### Setting the mean nearest-neighbour distance of K2CdHgCl6 (P4/mmm) through the pressure

The mean nearest-neighbour distance of K2CdHgCl6 (P4/mmm) should reach 2.8300 Å, within 0.0050 Å. The pressure needed for this is found from PBE calculations in SIESTA 5.4.2. Calculations are available only at the following settings: 0, 1.5, 3 and 4.5 GPa.

The first run, at 3 GPa, gives 2.7673 Å.

Because pressure usually brings the atoms closer together and the value so far is too low, 0 GPa is the setting to try next. It gives 2.8330 Å.

The value falls inside the tolerance around the target, 2.8300 Å, and the search ends.

By interpolation, the setting for exactly 2.8300 Å is about 0.14 GPa.